## Finding the biaxial strain in the (001) plane that gives Y2ScInN4 (Cm) a chosen in-plane stress

My aim was to find the biaxial strain in the (001) plane for which the in-plane stress of Y2ScInN4 (Cm) comes to -4.020 GPa with an accuracy of 0.700 GPa. I did this with r2SCAN in the unnamed code. I could only run the calculations at -2, -1, +1 and +2 %.

My first run, at -2 %, gave -7.764 GPa.

The value so far was too low. Since more stretching needs more tensile stress, I moved to +1 %, which gave 3.246 GPa.

A linear estimate from the last two runs put the target at about -1.0 %. I could not use that value exactly, so I ran -1 % instead and obtained -3.692 GPa.

That is close enough to the target of -4.020 GPa, and the search ended after three runs.